The aim is to find, among 16 crystals of space group Cm, one with a mean nearest-neighbour distance of 2.579 Å, to within 0.040 Å. Candidates are calculated one after another with r2SCAN, using VASP 6.6.1. Below, the candidates are listed with their known mean atomic masses.

```
candidate    mean atomic mass (u)
Ga2In4As5P                   83.7
Zr2WMo3N6                    61.5
CoNi2PdSi8                   42.3
Al4GaB3Sb8                   74.0
AlGa3P2N2                    40.8
Zr2TiGeO8                    35.9
MnCdS2                       57.9
Si3GeC2                      30.2
Cd3Se2S                      87.9
Sn2Pb3Se3S2                 116.0
Ge3Sn2Te3S2                  90.2
Zn4TeSe2S                    72.4
Bi3SbTe3Se3                 136.8
Cd6SeS5                      76.1
GeSnSb2Te5                  119.2
Zn3CuO4                      40.5
```

For crystals of space group Cm, earlier results suggest that mean atomic mass and mean nearest-neighbour distance rise together: a higher mean atomic mass usually means a larger mean nearest-neighbour distance. This is how the candidates are chosen. The first candidate is Bi3SbTe3Se3, with a mean nearest-neighbour distance of 2.940 Å. Too high, so a lower mean atomic mass is wanted next. Ge3Sn2Te3S2, with 90.2 u, gives 2.709 Å. The linear estimate from the last two results is a mean atomic mass of about 64.0 u. The closest remaining candidate is Zr2WMo3N6 (61.5 u). It gives 2.178 Å. A linear estimate through the last two points gives a mean atomic mass of about 83.2 u. The remaining crystal closest to that is Ga2In4As5P, at 83.7 u. It comes out at 2.498 Å. From the last two results, a straight line meets the target at a mean atomic mass of roughly 89.3 u. Among those left, Cd3Se2S is nearest with 87.9 u, and its result is 2.594 Å. Since this lies within the tolerance, the search ends with this crystal.